For Ni2Pt2Si3Ge (Pm), the strain along [100] under uniaxial stress is varied until the transverse strain is 0.4 % within 0.1 %. All runs use PBE in VASP 6.6.1. No settings other than -2, -1, +1 and +2 % are available for runs.

A first run at −2 % yields 0.7 %.

So far the result is too high, and because a crystal that is stretched in one direction usually shrinks across it, the search moves to +1 %: −0.3 %.

A straight line through the last two runs reaches the target at about −1.1 %. The nearest available setting, −1 %, gives 0.3 %.

This meets the target within the tolerance. The search ends after three runs.